This section looks for the biaxial strain in the (001) plane that gives Si7Ge (P-4m2) a minimum direct gap of 2.063 eV, within 0.005 eV. All runs use PBE0 in VASP. Before these calculations, all structures were relaxed with PBE. Calculations are available only at -3, -2, -1 and 0 %.

The starting point is 0 %. There the value is 1.983 eV. A value that is too low came from the first run. That run used a setting at the end of the range. The remaining candidates all lie on one side. -2 % comes next. The result is 2.064 eV. This is within the tolerance. The search ends here.